## Finding the pressure that gives ZrTiO4 (R-3m) a chosen density

We want to find the pressure at which ZrTiO4 (R-3m) has a density of 6.01 g/cm³, give or take 0.02 g/cm³. The runs use PBEsol in VASP 6.6.1. We can run the calculation at 0, 5, 10 and 20 GPa, and at no other setting.

Our starting point is 0 GPa, which gives 5.62 g/cm³. The result so far is too low, and pressure raises the density. On that basis the search continues with 5 GPa, which returns 5.73 g/cm³. Following a straight line through the last two runs leads to roughly 17.7 GPa. The closest available setting, 20 GPa, yields 6.02 g/cm³. With this result inside the tolerance, the search is complete. It took three runs in total.